**Controlling the band gap of LaAlO3 (R-3c) with the shear strain between [1-100] and [11-20]**

To find the shear strain between [1-100] and [11-20] at which LaAlO3 (R-3c) has a band gap of 4.436 eV (within 0.020 eV), I ran MGGAC calculations in VASP. Before these calculations, the structures had been relaxed with HSE06. Calculations can only be done at 0, +1.2, +2.4 and +3.6 %.

A first calculation at 0 % returns 4.684 eV. The first result, taken at the outermost setting, exceeded the target. The search can only move one way from there, so +2.4 % followed, giving 4.380 eV. The target is bracketed by 0 % and +2.4 %. A run at +1.2 %, in between, gives 4.441 eV. That is within the tolerance, so the search stops here.